# Crystals of space group P6/mmm: identification of a crystal with a specified density

Which of 13 crystals of space group P6/mmm has a density of 3.47 g/cm³, within 0.50 g/cm³? The density is calculated with revPBE in the unnamed plane-wave code, one candidate at a time. The mean atomic mass, already known, is listed for each candidate:

| candidate | mean atomic mass (u) |
|---|---|
| CrB2 | 25 |
| Hf | 178 |
| Zr | 91 |
| Si | 28 |
| Bi | 209 |
| Ti | 48 |
| ZrB2 | 38 |
| Pb | 207 |
| Ir | 192 |
| Co | 59 |
| Na | 23 |
| Nb | 93 |
| Mg | 24 |

Previous results show that, for crystals of space group P6/mmm, the mean atomic masses and densities mostly rise together: a higher mean atomic mass goes with a higher density. The choice was made accordingly.

Pb is calculated first: 10.37 g/cm³. Since the result is too high, Nb follows, its mean atomic mass being lower at 93 u. It gives 8.23 g/cm³. To bring the value down, Si is calculated (mean atomic mass 28 u, lower): 3.12 g/cm³. Si meets the target with 3.12 g/cm³, after three runs.